Finding a target formation energy among crystals that contain barium

We search 12 crystals that contain barium for a formation energy of -2.443 eV/atom, within 0.090 eV/atom. Each candidate is calculated in turn with PBE in GPAW 26.7.0.

Earlier calculations give the mean nearest-neighbour distance of each candidate. The table lists these values.

```
candidate,structure,mean nearest-neighbour distance (Å)
BaSrTi2Te6,P-6m2,2.98
BaAg2O2,P-3m1,2.56
BaSrTiRuO6,P4mm,2.14
BaCu,CsCl type,3.44
BaCaZr2O6,Amm2,2.16
BaSrNb2O6,P4/mmm,2.20
BaCa3Cl4F4,I4mm,2.62
Ba2SrHf2TiO9,Cmmm,2.19
BaSr2Ti4PbO12,P4/mmm,2.14
Ba2LaTaO6,R-3,2.20
Ba2TlCuO5,P4/mmm,2.24
Ba2ScTaO6,Fm-3m,2.21
```

Earlier results for crystals that contain barium show that those with a larger mean nearest-neighbour distance mostly have a higher formation energy. This guides the choice of candidate.

The first candidate is BaAg2O2. Its formation energy comes out at -0.914 eV/atom. Too high. The next candidate should have a smaller mean nearest-neighbour distance. BaSrTiRuO6, at 2.14 Å, gives -2.426 eV/atom. The crystal matches the target within the tolerance. The search ends.